Runs with PBE in GPAW 26.7.0 are made on 9 crystals of space group P-3m1, one candidate at a time, to find one with an effective hole mass of 0.22 mₑ to within 0.05 mₑ. Values of band gap already calculated for the candidates:

| candidate | band gap (eV) |
|---|---|
| Sc2GaInO6 | 2.03 |
| Ba3Zr2HfO9 | 3.26 |
| Ba3Zr2SnO9 | 3.86 |
| TiSiO4 | 3.28 |
| CsAg3O2 | 1.39 |
| CsRb2Sn3I9 | 0.42 |
| Ba3Zr2TiO9 | 2.50 |
| KAg3O2 | 1.25 |
| Cs2RbSn3Br9 | 0.62 |

Previous results suggest that, for crystals of space group P-3m1, the effective hole mass is mostly larger where the band gap is larger. Candidates are picked with this in mind. We begin with KAg3O2. Its effective hole mass is calculated as 0.76 mₑ. Too high. Moving to a smaller band gap, we try CsRb2Sn3I9 (0.42 eV), which gives 0.04 mₑ. On a straight line through the last two results, the target would lie at a band gap of roughly 0.63 eV. Among the remaining candidates Cs2RbSn3Br9 comes closest, with 0.62 eV. It gives 0.06 mₑ. No match found over three runs. The search rule, taken with the results to date, points to a band gap between 0.62 eV and 1.25 eV for the crystal we are after. None of the candidates not yet tried lies in that interval. The closest was Cs2RbSn3Br9, at 0.06 mₑ.